### Worked exercise: screening crystals of three elements for a given band gap

The exercise asked which of 10 crystals of three elements had a band gap of 1.057 eV, within 0.100 eV. The band gap was calculated with LDA in GPAW, one candidate at a time. We took the crystal structures as previously relaxed with PBEsol.

For every candidate, the mean atomic mass had been known beforehand. The table below gave it.

| candidate | structure | mean atomic mass (u) |
|---|---|---|
| CaSnO2 | P4mm | 48 |
| LiGa2Sn | Heusler | 66 |
| ScInN2 | Pmma | 47 |
| Ga3SbAs2 | P3m1 | 80 |
| Si3Ge3N8 | Cc | 30 |
| K4BeP2 | R-3m | 32 |
| SiGeSn2 | Fmm2 | 85 |
| Ni4Si3Ge | P2_1/m | 49 |
| ZnSiN2 | Pna2_1 | 30 |
| Nb2FePt3 | R-3m | 138 |

Earlier data on crystals of three elements showed a higher mean atomic mass mostly paired with a smaller band gap. The next candidate was chosen with this in mind. Starting with SiGeSn2, we found a band gap of 0.000 eV. Since the value was below the target, the search moved to a lower mean atomic mass with LiGa2Sn, at 66 u, which gave 0.000 eV. The value lay below the target, so the search moved to a lower mean atomic mass. For ScInN2, with 47 u, the calculation gave 0.987 eV. The value was close enough to 1.057 eV, and the search stopped with this crystal.